# Setting the density of CoSbO3 (P4mm) by varying the pressure

At which pressure does the density of CoSbO3 (P4mm) come to 7.288 g/cm³, within 0.020 g/cm³? This is determined with PBEsol in VASP 6.6.1. No settings other than 0, 3, 6 and 9 GPa were considered in the runs.

The search is started at 9 GPa, which gives 7.405 g/cm³. It is known that pressure raises the density. As the current value is too high, 3 GPa is run next and gives 7.137 g/cm³.

A linear estimate from the last two runs places the target at about 6.4 GPa, so the nearest available setting, 6 GPa, is used. It gives 7.277 g/cm³. The target is thus met within the tolerance after three runs.